Out of 12 crystals of space group R3m, which one has an elastic constant C11 of 113 GPa, to within 10 GPa? I calculated the candidates one by one with PET-OMAD-S in UPET.

For each candidate we already have the volume per atom from earlier calculations:

| candidate | volume per atom (Å³) |
|---|---|
| YSc2In2N5 | 12.3 |
| GaB4P2N3 | 9.2 |
| Cu4TeSeS2 | 19.1 |
| Mg2Zn3TeS4 | 22.2 |
| AlInBiAs | 30.0 |
| PtPbTeSe | 24.2 |
| InBSb2 | 25.1 |
| LiAlPBr | 23.5 |
| Al2B2Sb3As | 21.9 |
| Zn4CdS5 | 20.3 |
| ZrNbC | 15.3 |
| AlAgAu | 16.4 |

Earlier results for crystals of space group R3m suggest that a larger volume per atom usually goes with a lower elastic constant C11, and we use that to guide the choice. For the first calculation I took PtPbTeSe. The result is 97 GPa. This is too low. Going to a smaller volume per atom leads to Mg2Zn3TeS4, at 22.2 Å³, which gives 90 GPa. The rule of thumb fails for Mg2Zn3TeS4, whose result is further off. The volume per atom is only part of the picture, so the search continues. Since the result is too low, I moved to a crystal with a smaller volume per atom, namely Zn4CdS5 (20.3 Å³), which gives 110 GPa. That is within tolerance, so this crystal is the answer to the search.